PbS (rock salt): finding the share of Pb replaced by Sn that gives the wanted mean nearest-neighbour distance

We want the mean nearest-neighbour distance of PbS (rock salt) to be 3.011 Å, give or take 0.004 Å. The setting we change is the share of Pb replaced by Sn. Each run is a MACE-MPA-0 calculation in MACE. Only a fixed set of settings can be run: 0, 25, 50, 75 and 100 %.

Our first setting is 25 %. It gives 2.989 Å. We are below the target, but one run gives no direction. The second run, at 75 %, gives 2.949 Å.

Wrong direction. We go to the other side, to 0 %, and get 3.010 Å. Good, that is within the tolerance. No more runs are needed.